Which of the crystals that contain cadmium has the wanted band gap

Which of 12 crystals that contain cadmium has a band gap of 4.3 eV, within 0.2 eV? Calculations in VASP with LAK answer this, one candidate after another. We already have the formation energy of each candidate from earlier calculations. The values are as follows.

| candidate | formation energy (eV/atom) |
|---|---|
| Ga2CdSe4 (I-4) | -0.78 |
| Cd3SeO2 (P-3m1) | -1.00 |
| Mg3CdO4 (P-4m2) | -2.50 |
| TiCd (P4/nmm) | -0.02 |
| Mg2Cd2TeSe3 (Cm) | -1.03 |
| La2CdSiO6 (R-3) | -3.06 |
| Al2CdSe4 (I-4) | -0.96 |
| CdPb5Te6 (C2/m) | -0.48 |
| K4CdP2 (R-3m) | -0.49 |
| Sr2CdSi2O7 (P-42_1m) | -2.99 |
| CdBr2 (fluorite) | -1.00 |
| Cs2Cd2Br5Cl (I4/mmm) | -1.70 |

We use a rule from earlier results for crystals that contain cadmium. In these crystals, the band gap mostly falls as the formation energy rises. So a higher formation energy points to a smaller band gap.

1. The first candidate is TiCd. Its band gap comes out at 0.0 eV.
2. The value lies below the target. So the next candidate should have a lower formation energy. We take La2CdSiO6, whose formation energy is -3.06 eV/atom. The result is 4.4 eV.

This crystal meets the target within the tolerance. No further candidates are needed.